The strain along [11-20] under uniaxial stress is sought at which AlN (wurtzite) has a volume per atom of 10.417 Å³ (tolerance 0.006 Å³). Runs are done with PBEsol in VASP. Only -2.4, -1.6, -0.8 and 0 % are available as settings for the runs.

Starting at −1.6 %, the result is 10.376 Å³. The result so far is too low, and stretching a crystal usually gives it more volume. On that basis the search continues with 0 %, which returns 10.460 Å³.

Fitting a straight line to the last two results puts the target near −0.82 %. A run at −0.8 %, the nearest available setting, yields 10.419 Å³. That meets the target of 10.417 Å³ within the set tolerance, so no further runs are needed.